## Finding the biaxial strain in the (001) plane at which AlBN2 (P-4m2) reaches a given band gap

The task is to determine the biaxial strain in the (001) plane that brings the band gap of AlBN2 (P-4m2) to 2.879 eV, allowing a deviation of 0.010 eV. Each run is a WC calculation in ABINIT. All structures had been relaxed with PBEsol before these calculations were made. Consider only 0, +1.5, +3 and +4.5 %, since runs at any other setting are not possible here.

At 0 %, the calculation yields 2.984 eV.

The first value is too high, and it was obtained at an end of the range. Only one direction is left. Setting +1.5 % gives 2.872 eV.

Since this agrees with the target 2.879 eV within the tolerance, the search stops here.